# Search for a target density of states near the Fermi level among crystals of space group P-6m2 that contain palladium

We sought the crystal among 11 crystals of space group P-6m2 that contain palladium whose density of states near the Fermi level is 0.97 states/eV per atom, within 0.02 states/eV per atom. The density of states near the Fermi level was calculated for one candidate at a time with PBE in FLEUR. The geometries come from an earlier relaxation with PBEsol.

The mean atomic mass of each candidate is already known and is listed below.

| candidate | mean atomic mass (u) |
|---|---|
| Co3Pd | 70.80 |
| Mn6PdRu | 67.14 |
| Cu2PdSn | 88.06 |
| Pd4GePb | 117.58 |
| HfPd4Ge | 112.80 |
| Pd2IrRuGe2 | 108.56 |
| Pd3Ge2 | 92.90 |
| FeCo2Pd | 70.03 |
| TiPd4Ge | 91.03 |
| NiPd2RuGe2 | 86.31 |
| CoNi2Pd | 70.68 |

The search is guided by a trend seen in earlier results for crystals of space group P-6m2 that contain palladium. In these, a higher mean atomic mass is mostly accompanied by a lower density of states near the Fermi level.

For the first candidate, NiPd2RuGe2, the density of states near the Fermi level came out as 0.55 states/eV per atom.

The last result fell short of the target. We therefore moved to a lower mean atomic mass and calculated Mn6PdRu (67.14 u), obtaining 1.09 states/eV per atom.

Drawing a straight line through the last two results gives a mean atomic mass of about 71.40 u for the target. We chose Co3Pd, at 70.80 u, and obtained 0.97 states/eV per atom.

It is therefore the crystal that was looked for. The search required three runs.